At what strain along [001] under uniaxial stress does the volume per atom of Ni3CuSn2Bi (Cm) come to 17.851 Å³, give or take 0.005 Å³? This search answers the question with PBE calculations run in SIESTA 5.4.2. Runs are available at -2, -1, 0, +1 and +2 % and at no other settings.

We begin at 0 % and obtain 17.806 Å³. The value obtained so far is too low. Since stretching a crystal usually gives it more volume, the next run uses +2 %, which gives 17.854 Å³. That meets the target: at +2 % the result is 17.854 Å³, found after two runs.